# Thickness of a film with (110) faces required for a target electron affinity in MgO (rock salt)

At which thickness of a film with (110) faces does the electron affinity of MgO (rock salt) reach 2.34 eV, within 0.02 eV? This is answered with RPBE+D3 calculations in GPAW. The calculations use structures relaxed earlier with PBEsol. Runs are available only at 4.5, 7.4, 10.4 and 13.4 Å.

Starting at 4.5 Å, the calculation gives 2.93 eV. Run one sat at the edge of the available settings and came out too high. With one side left to search, 10.4 Å is next. Result: 2.39 eV. The value moved toward the target without reaching it, so the next run goes further, to 13.4 Å. It gives 2.33 eV. This meets the target of 2.34 eV within tolerance, so no further runs are needed.